The aim is to find the share of Se replaced by S at which the mean nearest-neighbour distance of W3TeSe5 (single layer) reaches 2.4408 Å, to within 0.0050 Å. Calculations with r2SCAN in VASP are used for this. The available settings are limited to 0, 40, 60, 80 and 100 %.

The search starts at 80 %, which gives 2.4531 Å. The value is too high. With only one run the direction is unknown, so a second run follows at 60 %, giving 2.4694 Å. Drawing a straight line through the last two results gives about 95 %, so the next run is at 100 %, the nearest setting. It gives 2.4398 Å. The result is close enough to the target, and no further runs are needed.